## Screening crystals that contain oxygen for a target density

The question is which of 9 crystals that contain oxygen has a density of 8.1 g/cm³, within 0.2 g/cm³. I calculate the density for one candidate at a time with r2SCAN in VASP.

I use the known mean atomic mass of each candidate, given in this table:

| candidate | structure | mean atomic mass (u) |
|---|---|---|
| MgV2ZnO6 | Amm2 | 28.76 |
| Mg2CdWO6 | Imm2 | 44.09 |
| Na3AgC2O6 | P-6m2 | 24.74 |
| MoPO5 | P4/n | 29.56 |
| CaTiPb2O6 | P4mm | 59.83 |
| BSbO4 | I-4 | 32.76 |
| Ba3Ti2SnO9 | P4/mmm | 51.36 |
| Pb2O3 | P2_1/c | 92.48 |
| Mg3ZnCd4O8 | P1 | 44.75 |

Among crystals that contain oxygen, a higher mean atomic mass has mostly gone with a higher density in earlier results. I let this guide my choice. I begin with Na3AgC2O6 and obtain a density of 3.4 g/cm³. The value is below the target. I move to CaTiPb2O6, whose mean atomic mass is higher (59.83 u), and obtain 7.0 g/cm³. With the result below the target, I go to a higher mean atomic mass and calculate Pb2O3 (92.48 u). It gives 9.8 g/cm³. Search closed without a match. From the results so far and the rule that guided the search, the wanted crystal should have a mean atomic mass between 59.83 u and 92.48 u, but none of the untried candidates falls in that range. The closest result was that of CaTiPb2O6, at 7.0 g/cm³.